Finding the pressure at which HfSnSe2S2 (P3m1) reaches a set lattice parameter c

I want the pressure at which HfSnSe2S2 (P3m1) has a lattice parameter c of 11.6041 Å, to within 0.0300 Å. The runs are LDA calculations in GPAW. My calculations are restricted to 0, 1, 2 and 4 GPa, so the answer has to come from those runs.

Run 1, at 0 GPa, gives 11.8335 Å. The last result is too high, and pressure usually shortens the lattice parameters. I therefore chose 2 GPa as the next setting. Result: 11.4485 Å.

The linear estimate from the last two runs is about 1.2 GPa. Nearest setting available: 1 GPa. Result: 11.6060 Å. That is within the tolerance, so I stop here after three runs.